The goal is the share of Ge replaced by Si that brings the volume per atom of NbCoGe (half-Heusler) to 14.766 Å³, with a tolerance of 0.030 Å³. The runs use r2SCAN in VASP. Our setup supports runs at 0, 25, 50, 75 and 100 % only.

Starting at 0 %, the calculation gives 15.170 Å³. An extreme setting gives the first value, and that value is too high. The search therefore continues on the one remaining side with 25 %, which returns 15.027 Å³.

A linear estimate from the last two runs puts the target near 71 %. We run at 75 %, the closest available setting, and obtain 14.748 Å³. The search ends at 75 % with 14.748 Å³, close enough to 14.766 Å³, after three runs.